### Finding a target longitudinal speed of sound among crystals of space group Cmcm that contain germanium

The task is to find which of 12 crystals of space group Cmcm that contain germanium has a longitudinal speed of sound of 4.209 km/s, within 0.100 km/s. We calculate the longitudinal speed of sound one candidate at a time with PET-OMat-S in UPET 0.3.1. The mean atomic mass is known beforehand for each candidate:

```
candidate  mean atomic mass (u)
MoSiGe                     65.6
WSiGe                      94.9
Pt3SiGe                   137.2
Nb3GeN                     73.1
Fe3GeN                     50.8
Ge3Pb                     106.3
YRe2GeC                   109.2
Co3SiGe                    55.5
Ge                         72.6
Ta3GeN                    125.9
VCo2SiGe                   53.9
Si3Ge                      39.2
```

The choice draws on earlier results for crystals of space group Cmcm that contain germanium: where the mean atomic mass is higher, the longitudinal speed of sound is mostly lower. The first calculation, for MoSiGe, returns a longitudinal speed of sound of 6.941 km/s. That is too high, so the next candidate has a higher mean atomic mass: Pt3SiGe, at 137.2 u. It gives 4.167 km/s. This crystal fits the target of 4.209 km/s, and the search stops here.